Out of 12 crystals that contain platinum, we look for one with a maximum zone-centre phonon frequency without LO shift of 312 cm⁻¹, within 10 cm⁻¹, and compute the maximum zone-centre phonon frequency without LO shift one candidate at a time with PBE in VASP. Here is the mean nearest-neighbour distance for each candidate, taken from earlier calculations.

```
candidate              mean nearest-neighbour distance (Å)
MnCoPdPt (P4mm)                                      2.549
Cs2PtBr6 (Fm-3m)                                     2.821
FePt3 (Cu3Au type)                                   2.763
CoNiPtRu (Pmmm)                                      2.597
PtSi (P2_13)                                         2.463
CoPt3Si3Ge (Pm)                                      2.403
FePt (CsCl type)                                     2.647
Ag3Pt (Cu3Au type)                                   2.890
LuPtBi (half-Heusler)                                2.887
PtP2 (C2/c)                                          2.272
PtS2 (Fd-3m)                                         2.401
AuPt3 (Cu3Au type)                                   2.836
```

Earlier results for crystals that contain platinum show that those with a larger mean nearest-neighbour distance mostly have a lower maximum zone-centre phonon frequency without LO shift. We use that to pick which candidate to try. We begin with Ag3Pt and get 170 cm⁻¹. That lands too low. We choose CoNiPtRu, which has a smaller mean nearest-neighbour distance of 2.597 Å, and get 237 cm⁻¹. The result is below the target, so we go for a smaller mean nearest-neighbour distance. With PtSi, at 2.463 Å, we get 289 cm⁻¹. If we draw a straight line through the last two points, the target sits near a mean nearest-neighbour distance of 2.404 Å. The closest remaining candidate is CoPt3Si3Ge, at 2.403 Å, and it gives 435 cm⁻¹. So here is where the search ends. The results so far and the rule we follow put the mean nearest-neighbour distance we want between 2.403 Å and 2.463 Å, but none of the untried candidates falls in that window. The closest we get is PtSi's, at 289 cm⁻¹.